Goal: find which of 8 crystals that contain potassium has a shear modulus of 8.01 GPa, within 0.80 GPa. We calculate the shear modulus one candidate at a time with PET-MAD-S 1.6 in UPET. The mean nearest-neighbour distances of the candidates come from earlier calculations and are listed below.

```json
[
  {"candidate": "K2Sn2SbP", "structure": "P3m1", "mean nearest-neighbour distance (Å)": 2.99},
  {"candidate": "KTlTe", "structure": "Pnma", "mean nearest-neighbour distance (Å)": 3.29},
  {"candidate": "K5AgTe3", "structure": "P-62m", "mean nearest-neighbour distance (Å)": 3.15},
  {"candidate": "KYCdAs2", "structure": "Cmc2_1", "mean nearest-neighbour distance (Å)": 2.87},
  {"candidate": "KTiPBr2", "structure": "P-6m2", "mean nearest-neighbour distance (Å)": 2.64},
  {"candidate": "CsK3Ag2BiSb", "structure": "Pm", "mean nearest-neighbour distance (Å)": 3.20},
  {"candidate": "RbKY2Cd2As4", "structure": "Cm", "mean nearest-neighbour distance (Å)": 2.89},
  {"candidate": "KMg2GaS4", "structure": "I-42m", "mean nearest-neighbour distance (Å)": 2.42}
]
```

Among crystals that contain potassium, a larger mean nearest-neighbour distance mostly goes with a lower shear modulus, according to earlier results. The search uses this to pick candidates.

We begin the search at KTiPBr2, which yields 12.88 GPa. We need a lower value and turn to KYCdAs2, with a larger mean nearest-neighbour distance of 2.87 Å. It returns 24.37 GPa. This does not fit the rule of thumb: KYCdAs2 lands further from the target. Other things besides the mean nearest-neighbour distance matter, so we keep searching. We need a lower value and turn to KTlTe, with a larger mean nearest-neighbour distance of 3.29 Å. It returns 4.42 GPa. Linear estimate: a mean nearest-neighbour distance of about 3.21 Å. Nearest remaining candidate: CsK3Ag2BiSb (3.20 Å). Result: 7.80 GPa. That matches 8.01 GPa, and the search ends with this crystal after four runs.